### The ionisation energy across films with (110) faces and the search for a match

Our target is an ionisation energy of 7.685 eV, within 0.090 eV, among 17 films with (110) faces. Candidates are calculated one at a time with HSE06@PBE in GPAW. We used structures that had previously been relaxed with PBEsol. The following table collects the band gap for each candidate, as obtained in earlier calculations.

| candidate | crystal structure | film | band gap (eV) |
|---|---|---|---|
| SiGe(110) | zinc blende | 13.7 Å, H-capped | 1.50 |
| CsBrF(110) | I4/mmm | 6.1 Å | 4.00 |
| Mg2Si3GeN6(110) | – | 10 Å, Ge at the surface | 3.17 |
| GaAlN2(110) | – | 10 Å, Al at the surface | 1.82 |
| GePbSe2(110) | – | 9 Å, Ge at the surface | 1.13 |
| LiCl(110) | rock salt | 16.1 Å | 6.40 |
| SnS(110) | Pnma | 5.6 Å | 1.33 |
| YNbO4(110) | C2/c | 9.5 Å | 5.37 |
| Si4AsN3O2(110) | – | 9 Å, As at the surface | 1.50 |
| ZnS(110) | zinc blende | 3.8 Å | 3.99 |
| CdSe(110) | zinc blende | 8.6 Å | 2.15 |
| NaLaS2(110) | I4_1/amd | 8.1 Å | 3.62 |
| MgSiP2(110) | I-42d | 16.2 Å | 1.91 |
| Sn2IF3(110) | Cmcm | 8.1 Å | 3.50 |
| CsRbCl2(110) | P4/mmm | 13.5 Å | 5.84 |
| K3Sb(110) | Fm-3m | 11.9 Å | 0.87 |
| Rb2IBr(110) | P4/mmm | 7.1 Å | 5.07 |

Earlier work on films with (110) faces shows that their band gap and ionisation energy mostly rise together: a larger band gap tends to mean a higher ionisation energy. This informs our choice. We begin with SiGe(110), whose ionisation energy comes out at 4.763 eV. Since the value is too low, the next candidate should have a larger band gap. We chose LiCl(110), with 6.40 eV, and found 7.668 eV. That result lies within the tolerance, which makes this crystal the one sought. The search took two runs in total.